# Matching a target effective electron mass within crystals of space group R3

Using WC in SIESTA, candidates among 9 crystals of space group R3 are calculated one by one until one has an effective electron mass within 0.020 mₑ of 0.219 mₑ. All structures come from an earlier relaxation with PBE, a different method.

Given data: the band gap of every candidate, taken from earlier calculations.

```
candidate  band gap (eV)
ScAl2GaO6           4.33
ScAl2InO6           3.26
LuIn3O6             1.56
MgTi2ZnO6           3.25
Sc2AlGaO6           4.39
AlGaIn2O6           1.72
ScIn3O6             1.86
AlIn3O6             1.43
Al2GaInO6           2.85
```

Guide for the choice: in earlier results for crystals of space group R3, the effective electron mass is mostly larger where the band gap is larger.

1. First comes Al2GaInO6. Its effective electron mass is 0.277 mₑ.
2. To bring the value down, ScIn3O6 is taken next, since its band gap is smaller (1.86 eV). The result is 0.249 mₑ.
3. Above the target: a smaller band gap is needed, and AlGaIn2O6, at 1.72 eV, gives 0.200 mₑ.

That matches the target of 0.219 mₑ, and the search stops after three runs.